The aim is to identify the pressure for which Rb (bcc) exhibits a Fermi velocity of 5.99 ×10⁵ m/s within 0.09 ×10⁵ m/s. The calculations employ PBEsol as implemented in ABINIT. In the present work, only the settings 0, 1.5, 3, 4.5 and 6 GPa were accessible to calculation.

At 0 GPa, the first result is 7.35 ×10⁵ m/s. A result that is too high at the outermost setting leaves only one direction open. The subsequent run therefore used 1.5 GPa, for which the value was 6.60 ×10⁵ m/s. A straight line through the last two runs reaches the target at approximately 2.7 GPa. The nearest available setting, 3 GPa, gives 5.99 ×10⁵ m/s. This value lies within the tolerance, and the search therefore ends after three runs.

All runs described above are collected in the table below, in chronological order.

```json
[
  {"pressure (GPa)": 0, "mean Fermi velocity (×10⁵ m/s)": 7.35},
  {"pressure (GPa)": 1.5, "mean Fermi velocity (×10⁵ m/s)": 6.60},
  {"pressure (GPa)": 3, "mean Fermi velocity (×10⁵ m/s)": 5.99}
]
```